Which of 12 crystals of space group R3 that contain phosphorus has a density of 5.2 g/cm³, within 0.1 g/cm³? To find out, the density is calculated with r2SCAN in VASP 6.6.1, one candidate at a time. For each candidate, the table below gives its mean atomic mass, which is known beforehand.

```
candidate       mean atomic mass (u)
SnBiPS6                        61.22
Ti3CuAgP6TeO24                 28.12
Ge4P5N3                        40.62
CsCdP3O6                       39.48
In8AsP7                        75.64
K6NbPSe8                       61.89
Al7As6P                        47.81
Ni4P3S5                        40.67
Ti3Cu2P6TeO24                  26.89
TaNb5P6                        69.28
Ge4P7N                         43.45
Ga7As6P                        69.18
```

The search is guided by earlier results for crystals of space group R3 that contain phosphorus, in which a higher mean atomic mass usually came with a higher density.

We begin with Ti3Cu2P6TeO24. Its density comes out as 3.5 g/cm³. That is too low, so the next candidate should have a higher mean atomic mass: K6NbPSe8, at 61.89 u. It gives 3.2 g/cm³. The result for K6NbPSe8 moved away from the target, against the rule of thumb, so mean atomic mass is not all that counts. The search continues. Since the result is too low, the search turns to In8AsP7, whose mean atomic mass is higher at 75.64 u. Its result is 5.3 g/cm³. That is close enough to the target to end the search, after three runs, with this crystal.